The elastic constant C33 of crystals that contain gallium: a screening

Calculations with PET-OMat-S in UPET, one candidate at a time, should find which of 13 crystals that contain gallium has an elastic constant C33 of 107.36 GPa within 6.00 GPa.

Earlier calculations provide the following values of the formation energy for the candidates.

| candidate | formation energy (eV/atom) |
|---|---|
| Ga4InAs5 (R3m) | −0.2943 |
| AlGaIn2Sb4 (R3m) | −0.1093 |
| Zn2GaNi (P4/mmm) | −0.1009 |
| Al2Ga2InSb5 (R3m) | −0.1244 |
| Al3GaNi4 (P4/mmm) | −0.5804 |
| YSc2GaN4 (I4/mmm) | −1.3384 |
| Al2Ga2PdGe (R3m) | −0.2477 |
| AlGa3Sb2As2 (P3m1) | −0.2080 |
| SrAlGaS4 (P4/nbm) | −1.3127 |
| Al2GaAs2N (P3m1) | −0.2764 |
| Al2GaAsN4 (I-42m) | −0.4850 |
| Ga4SbAsP2 (R3m) | −0.2756 |
| AlGaIn6N8 (P3m1) | −0.2003 |

Among crystals that contain gallium, a higher formation energy mostly goes with a lower elastic constant C33, as earlier results show. The search uses this to choose its candidates.

We begin with Al2GaAs2N and obtain 172.68 GPa. Since the value is too high, we choose Zn2GaNi, with a higher formation energy of −0.1009 eV/atom. The calculation gives 90.24 GPa. Joining the last two results by a straight line, we expect the target at a formation energy of about −0.1373 eV/atom. Al2Ga2InSb5, at −0.1244 eV/atom, lies nearest and gives 88.59 GPa. Al2Ga2InSb5 does not follow the rule of thumb: its result lies further from the target, so more than the formation energy matters. A lower formation energy should raise the value, so we try AlGa3Sb2As2 (−0.2080 eV/atom) and find 113.09 GPa. AlGa3Sb2As2 reaches 113.09 GPa, close enough to 107.36 GPa, and so ends the search after four runs.